Screening of crystals that contain antimony for a target elastic constant C33

Among 13 crystals that contain antimony, a crystal with an elastic constant C33 of 124.8 GPa (tolerance 8.0 GPa) was sought. Each candidate was calculated in turn with PET-OMAD-S in UPET 0.3.1.

Values of volume per atom for all candidates, taken from previous calculations, were as follows.

```
candidate            volume per atom (Å³)
SrZn2Sb2 (P-3m1)                   26.331
Ga2BSbAs2 (I-4m2)                  20.998
Al5Sb4As (P4/mmm)                  20.935
Ga3InSb4 (P-4m2)                   29.981
B4Sb2AsP (R3m)                     15.127
CdPbSbP (R3m)                      31.427
BSi2Sb (I-42d)                     18.152
LiSbTe2 (R-3m)                     27.312
NaSb3O9 (P6/mmm)                   14.433
TiCdSb2 (R3m)                      26.039
Cs2CuSbBr6 (P4/mmm)                32.339
Sc6CdB2Sb (P4/mmm)                 19.557
AlGaSbP (R3m)                      24.151
```

For crystals that contain antimony, earlier results indicated that the elastic constant C33 was mostly lower where the volume per atom was larger. The search made use of this.

TiCdSb2 was calculated first. Its elastic constant C33 came out at 67.5 GPa.

Too low. The next candidate, Ga2BSbAs2, had a smaller volume per atom (20.998 Å³) and gave 125.2 GPa.

This crystal fulfilled the target, 124.8 GPa, and the search ended after two runs.